Finding the biaxial strain in the (100) plane that gives CuPt (C2) the wanted mean nearest-neighbour distance

For CuPt (C2) I looked for the biaxial strain in the (100) plane that gives a mean nearest-neighbour distance of 2.57 Å, accepting a deviation of up to 0.01 Å. The calculations were done with r2SCAN in VASP 6.6.1. Runs are available only at -3.6, -2.4, -1.2 and 0 %.

The first run, at -3.6 %, gives 2.54 Å. It is known that stretching a crystal usually moves its atoms apart. The value I have is too low, so I stepped to -2.4 % on the appropriate side and obtained 2.57 Å. The result is within tolerance of the target, so no further runs are needed. Total: two runs.